Which of 11 crystals of two elements has a minimum direct gap of 2.372 eV, within 0.100 eV? We calculate the minimum direct gap for one candidate at a time with LDA in CP2K 2026.2. Before these calculations, all structures were relaxed with PBEsol.

Each candidate's mean atomic mass is known in advance, as the following table shows.

| candidate | mean atomic mass (u) |
|---|---|
| CsI3 (Pnma) | 128.40 |
| K3Sb (P6_3/mmc) | 59.76 |
| Ga2O3 (Ia-3) | 37.49 |
| In2S3 (R-3c) | 65.16 |
| In2O3 (Pbcn) | 55.53 |
| Ge3N4 (P31c) | 39.13 |
| Si3N4 (P31c) | 20.04 |
| MgO (wurtzite) | 20.15 |
| GeSe2 (Fdd2) | 76.86 |
| La2O3 (P-3m1) | 65.16 |
| Ge3N4 (Fd-3m) | 39.13 |

Among crystals of two elements, earlier results indicate that the mean atomic mass and the minimum direct gap tend to move in opposite directions. This is used to guide the choice.

First up is K3Sb, which gives 0.413 eV.

Too low, so a lower mean atomic mass is called for. The next choice is Si3N4, at 20.04 u, and it yields 4.659 eV.

Too high, so a higher mean atomic mass is called for. The next choice is In2O3, at 55.53 u, and it yields 0.818 eV.

The value falls short, so we move to MgO, with a lower mean atomic mass of 20.15 u, and obtain 3.133 eV.

A straight line through the last two results puts the target at a mean atomic mass of about 31.78 u. Of the remaining candidates, Ga2O3 (37.49 u) comes closest, and it gives 2.464 eV.

This crystal fits the target of 2.372 eV, which ends the search.